This section shows how the share of As replaced by P needed for a mean nearest-neighbour distance of 2.1739 Å in Sc3B5As8 (Pm) can be found by calculation. We accept a deviation of 0.0060 Å and use PET-OMat-S in UPET. It should be kept in mind that runs are possible at 0, 12.5, 87.5 and 100 % and at no other settings.

At 100 %, the calculated value is 2.0614 Å. With the first run at an end of the range and its result too low, the remaining candidates lie on one side. 87.5 % is run next and gives 2.0638 Å. Since the last step brought us closer without reaching the target, we continue in the same direction to 12.5 %. The result is 2.1427 Å. We are still short of the target, although the direction is right. We therefore proceed to 0 % and find 2.1720 Å. This lies within the tolerance, and we stop the search at this point.

The table below lists all the runs described above, in the order in which they were carried out.

| share replaced (%) | mean nearest-neighbour distance (Å) |
|---|---|
| 100 | 2.0614 |
| 87.5 | 2.0638 |
| 12.5 | 2.1427 |
| 0 | 2.1720 |